At which biaxial strain in the (0001) plane does the mean nearest-neighbour distance of Mo2Se3S (P3m1) come to 2.5002 Å, within 0.0010 Å? This was determined from PBE+D3(BJ) calculations in VASP. Only the settings -1, 0, +1 and +2 % are accessible in the present set of runs.

Starting from 0 %, we obtain 2.4861 Å. At this stage the result was too low. It is known that stretching a crystal usually moves its atoms apart, so +1 % was chosen next, giving 2.4931 Å. The linear estimate from the last two runs is about +2.0 %. Choosing the nearest setting, +2 %, gives 2.5003 Å. Since this result is within the tolerance, no further runs were needed. In total, the search took three runs.